Finding a target change in volume per atom among oxygen-doped crystals that contain nitrogen

The question was which of 12 oxygen-doped crystals that contain nitrogen had a change in volume per atom of 0.290 %, within 0.050 %. We calculated the change in volume per atom one candidate at a time, with MACE-MPA-0 in MACE. The distance to the site's neighbours of every candidate was already known from earlier calculations. Here they are.

| candidate | crystal structure | defect | mean distance to neighbours (Å) |
|---|---|---|---|
| InN | wurtzite | O-doped, cell of 36 atoms | 2.278 |
| Hf4CN3 | Pm-3m | O-doped, cell of 32 atoms | 2.341 |
| Ca2AuN | Cmcm | O-doped, cell of 32 atoms | 2.455 |
| YN | rock salt | O-doped, cell of 32 atoms | 2.494 |
| Hf5C2N3 | C2/m | O-doped, cell of 30 atoms | 2.354 |
| Zr2Hf2CN3 | R-3m | O-doped, cell of 32 atoms | 2.369 |
| Hf3Ge3N8 | R3 | O-doped, cell of 28 atoms | 2.077 |
| Zn4Si3GeN8 | P1 | O-doped, cell of 32 atoms | 1.782 |
| Zr2CN | P4/mmm | O-doped, cell of 32 atoms | 2.381 |
| GaAlN2 | Pmn2_1 | O-doped, cell of 32 atoms | 2.026 |
| YScN2 | P4/mmm | O-doped, cell of 32 atoms | 2.418 |
| BC2N | P222_1 | O-doped, −0.8% biaxial strain in the (010) plane, cell of 32 atoms | 1.688 |

For oxygen-doped crystals that contain nitrogen, earlier data linked distance to the site's neighbours and change in volume per atom. A larger distance to the site's neighbours mostly came with a smaller change in volume per atom. That guided which candidate we tried.

We started with O-doped Hf3Ge3N8. It gave 1.868 %.

That was too high. So a crystal with a larger distance to the site's neighbours came next: O-doped YN, with 2.494 Å. It gave -0.430 %.

The linear estimate gave a distance to the site's neighbours of about 2.363 Å. O-doped Zr2Hf2CN3, at 2.369 Å, was the nearest candidate left. Its result was 0.149 %.

A linear estimate placed the target at a distance to the site's neighbours of about 2.339 Å. Among the remaining crystals, O-doped Hf4CN3 was closest at 2.341 Å. It came out at 0.175 %.

The value fell short, so we moved to a smaller distance to the site's neighbours. O-doped InN, at 2.278 Å, gave 0.296 %.

This was the crystal we were looking for. The search stopped.